Biaxial strain in its plane needed for the target band gap of InS (single layer)

We look for the biaxial strain in its plane at which InS (single layer) has a band gap of 1.517 eV, within 0.050 eV. All runs use PBEsol in GPAW 26.7.0. The available settings are limited to 0, +1.5, +3 and +6 %.

The first result, at +1.5 %, is 1.678 eV. This is too high, and one run does not show which way to go, so a second run follows at 0 %. It gives 1.939 eV.

A straight line through the last two results meets the target at about +2.4 %, so we run at the nearest available setting, +3 %, and get 1.415 eV. Outcome: no suitable setting. The results for the neighbours +1.5 % and +3 % enclose 1.517 eV, both outside the tolerance. +3 % is closest, giving 1.415 eV. The line through both results meets the target at roughly +2.4 %.